Identifying a crystal with a prescribed minimum direct gap among crystals that contain lithium

The goal was to identify which of 12 crystals that contain lithium has a minimum direct gap of 6.12 eV to within 0.20 eV. For this purpose, the minimum direct gap was calculated with PBE in Quantum ESPRESSO, one candidate after another.

Earlier calculations provide the formation energy for each candidate, and these values are collected in the following table.

| candidate | structure | formation energy (eV/atom) |
|---|---|---|
| NaLi3Ta2Nb2O12 | Cm | -2.5002 |
| LiHf2BiO6 | P4/mmm | -2.5211 |
| LiCl | zinc blende | -1.8833 |
| LiNbO3 | R3c | -2.5607 |
| BaLiGaF6 | P-31c | -3.2098 |
| CsLiNb2O6 | R3 | -2.5448 |
| LiSbO2 | R-3m | -1.2198 |
| Li4IN | R-3m | -0.6701 |
| Li3VTe4O12 | P1 | -1.4263 |
| Li6Br3N | I4/m | -1.1323 |
| NaLiSe2 | P6_3/mmc | -0.8422 |
| CaLiAlF6 | P-31c | -3.6281 |

Since earlier results for crystals that contain lithium show that a smaller minimum direct gap is mostly found where the formation energy is higher, the search was directed accordingly. We began with NaLi3Ta2Nb2O12, for which the calculation yields 3.58 eV. As the value lies below the target, the search continued with CaLiAlF6, which has a lower formation energy of -3.6281 eV/atom and gives 7.69 eV. A straight line through the last two results puts the target at a formation energy of about -3.1972 eV/atom. Of the candidates left, BaLiGaF6 comes nearest, with -3.2098 eV/atom. It gives 6.22 eV. This crystal is therefore the one sought, and the search ended after three runs.